This record addresses the following question: at which pressure does the lattice parameter a of ZrTiO4 (P-4m2) reach 3.4458 Å, within 0.0020 Å? The answer is determined by calculations with PBEsol in Quantum ESPRESSO. Results exist for the settings 0, 2, 4, 6 and 8 GPa only. Intermediate settings were not computed.

A first calculation at 0 GPa gives 3.4801 Å.

As pressure usually shortens the lattice parameters, and the value obtained so far was too high, the search continued with 4 GPa. The result was 3.4626 Å.

A straight line through the last two runs reaches the target at about 7.8 GPa. The nearest available setting is 8 GPa, which gives 3.4466 Å.

With this result the target of 3.4458 Å is met within the tolerance, and the search ends.

The table below summarises the runs described above, listed in the sequence in which they were made.

```
pressure (GPa)   a (Å)
0               3.4801
4               3.4626
8               3.4466
```